# Searching crystals of space group Immm for a target minimum direct gap

We are looking among 9 crystals of space group Immm for one with a minimum direct gap of 2.86 eV, give or take 0.09 eV. Candidates are calculated one by one with HSE06 in the unnamed code. All structures used here come from an earlier relaxation with r2SCAN.

The mean atomic mass of each candidate is already known and is listed below.

```
candidate   mean atomic mass (u)
Lu2Se3                    117.37
SrCa2O3                    35.96
Y2Se3                      82.95
Zr4HfS10                   57.60
CdPb2TeSe2                135.39
Ti2SiGeO8                  27.04
Sc2Se3                     65.37
Sc2AlN3                    26.49
HfTi3O8                    37.51
```

Within crystals of space group Immm, the minimum direct gap is mostly smaller when the mean atomic mass is higher, based on earlier results. We lean on that here. The first candidate is Zr4HfS10, and its minimum direct gap comes out at 0.53 eV. Too low. Next is Sc2AlN3, whose mean atomic mass is lower at 26.49 u, and it gives 2.88 eV. This crystal fits the requirement, which wraps up the search after two runs.